Among 10 films that contain gallium, we look for one with an ionisation energy of 6.50 eV ± 0.06 eV. Candidates are calculated one by one with LDA in VASP 6.6.1.

Earlier calculations give the band gap of each candidate:

| candidate | crystal structure | film | band gap (eV) |
|---|---|---|---|
| GaInN2(11-20) | P3m1 | 8.3 Å | 0.79 |
| AlGaSbAs(11-20) | R3m | 8.3 Å | 0.74 |
| Ga3As2P(10-10) | – | 10 Å, P at the surface | 1.14 |
| MgGaInO4(11-20) | R3m | 6.6 Å | 1.86 |
| AgGaS2(110) | I-42d | 4.0 Å | 2.45 |
| ScGaN2(11-20) | R-3m | 6.2 Å | 1.08 |
| Ga3AlAs4(010) | Cm | 6.0 Å | 0.78 |
| Ga2SbP(110) | – | 9 Å, P at the surface | 0.33 |
| GaAgO2(11-20) | P3m1 | 7.7 Å | 0.79 |
| Ga2S3(010) | Cc | 6.3 Å | 1.91 |

Since earlier results for films that contain gallium mostly pair a larger band gap with a higher ionisation energy, the search is guided by the band gap. For AlGaSbAs(11-20), the first candidate, the ionisation energy is 5.09 eV. Too low, so next a crystal with a larger band gap: MgGaInO4(11-20), at 1.86 eV. It gives 6.38 eV. Drawing a straight line through the last two results gives a band gap of about 1.96 eV. The closest remaining crystal is Ga2S3(010), at 1.91 eV, with 6.56 eV. This crystal meets the target 6.50 eV, and the search ends.